Which of these 12 crystals of space group P2_1 has a maximum zone-centre phonon frequency without LO shift of 490.69 cm⁻¹, within 30.00 cm⁻¹? To answer that, the candidates were calculated one at a time with PET-OMat-S in UPET.

For each candidate, the mean atomic mass is already known, as listed below.

| candidate | mean atomic mass (u) |
|---|---|
| NbMnSn2 | 96 |
| WTeO6 | 51 |
| Mn2SiGe | 53 |
| CrWO6 | 41 |
| PdMoGe2 | 87 |
| NaBiP2Se6 | 77 |
| Pd2Sb2PCl | 87 |
| MnFeGe2 | 64 |
| Na5AlSe2S2 | 36 |
| FePtGe2 | 99 |
| Ni2AsPS2 | 48 |
| MnPtSiGe | 88 |

Among crystals of space group P2_1, a higher mean atomic mass has mostly gone with a lower maximum zone-centre phonon frequency without LO shift in earlier results. I used that to guide the choice. The first candidate is CrWO6, and its maximum zone-centre phonon frequency without LO shift comes out at 1022.25 cm⁻¹. This is more than the target, which points toward a higher mean atomic mass. Pd2Sb2PCl, with 87 u, gives 294.83 cm⁻¹. A straight line through the last two results puts the target at a mean atomic mass of about 75 u. Of the crystals left, NaBiP2Se6 comes nearest (77 u), and it gives 478.13 cm⁻¹. With 478.13 cm⁻¹, NaBiP2Se6 is close enough to 490.69 cm⁻¹. That makes three runs altogether.